This section describes how I searched for the pressure at which the mean nearest-neighbour distance of KLiTe2 (P6_3/mmc) equals 2.999 Å within 0.003 Å, with calculations at the PET-OMAD-S level in UPET. Only 0, 0.5, 1, 1.5 and 2 GPa can be used as settings.

The first run, at 1 GPa, gives 2.982 Å. I found the value to be too low. As pressure usually brings the atoms closer together, the next setting to try was 0 GPa, and it gave 3.017 Å. A straight line through the last two runs reaches the target at about 0.51 GPa. The nearest available setting is 0.5 GPa, which gives 2.998 Å. That is close enough to the target of 2.999 Å, and no further runs were needed.

For reference, all of these runs are collected in the following table in the order I made them.

```
pressure (GPa)  mean nearest-neighbour distance (Å)
1                                             2.982
0                                             3.017
0.5                                           2.998
```